# Selection of a crystal with a given mean nearest-neighbour distance from a set of crystals that contain niobium

Which of 15 crystals that contain niobium has a mean nearest-neighbour distance of 2.79 Å, to within 0.03 Å, is determined by calculating one candidate after another with optB88-vdW in SIESTA 5.4.2.

The table below summarizes the mean atomic mass of each candidate, which does not need to be calculated.

| candidate | structure | mean atomic mass (u) |
|---|---|---|
| NbC | rock salt | 52.46 |
| TaNbO5 | I4mm | 50.55 |
| TaNbN2 | P-6m2 | 75.47 |
| NbSbCl | R3m | 83.37 |
| NbMo | CsCl type | 94.43 |
| NbGa3 | I4/mmm | 75.52 |
| NbCrSe2S2 | P3m1 | 61.16 |
| ZrNbN2 | P-6m2 | 53.04 |
| Sr2NbGaO6 | Fm-3m | 43.39 |
| LiNb2O5 | Cmmm | 34.09 |
| NbSi2 | I4/mmm | 49.69 |
| Rb2TaNbO6 | P4/mmm | 54.08 |
| Ti2NbN3 | Immm | 38.44 |
| Ti2TaNbO8 | Immm | 41.47 |
| TiNbMo2S8 | P3m1 | 49.10 |

In earlier results for crystals that contain niobium, the mean atomic mass and the mean nearest-neighbour distance mostly increase together. This relation, limited to crystals that contain niobium, served as a guide in the search.

The search is started with NbCrSe2S2, which gives 2.46 Å. As the value falls short of the target, a candidate with a higher mean atomic mass is chosen, namely NbSbCl (83.37 u), which yields 2.70 Å. A linear estimate from the two most recent results points to a mean atomic mass of about 91.70 u. The nearest remaining candidate is NbMo, with 94.43 u, for which 2.80 Å is obtained. As this value lies within the tolerance of the target, the search among the crystals was concluded with this candidate.